### Formation energy screening across crystals that contain germanium

Sought: a crystal, out of 14 crystals that contain germanium, whose formation energy is within 0.100 eV/atom of -1.477 eV/atom. Method: SevenNet-0. Program: SevenNet. One candidate per run. The candidates and their volume per atom, taken from earlier calculations:

```
candidate    structure  volume per atom (Å³)
Ni3IrSi3Ge          Pm                13.150
Pt4Si3Ge        P2_1/m                15.843
Zn2GeO4           Cmmm                10.923
SiGe11              Cm                23.357
Co4Si3Ge            R3                11.248
HfSi2GeO8         Pmmm                 9.662
GeSnO4            Pmmm                11.244
Zr3Co3Si2Ge      P-62m                15.191
Ge6O             P-31c                17.360
Hf2GeN4          P-3m1                13.630
V2W2Si5Ge3          Pm                13.934
BaGe2PbO6       P4/mmm                12.255
ZrHf2GeO8         Pmm2                11.190
Si2GeSn            R3m                24.414
```

In earlier results for crystals that contain germanium, volume per atom and formation energy mostly rise together, with a larger volume per atom corresponding to a higher formation energy. Candidates are chosen accordingly. Run 1: Hf2GeN4, formation energy -0.888 eV/atom. The result is too high. Zn2GeO4, with a smaller volume per atom of 10.923 Å³, follows and gives -1.482 eV/atom. This crystal satisfies the tolerance for the target value -1.477 eV/atom, which ends the search after two runs.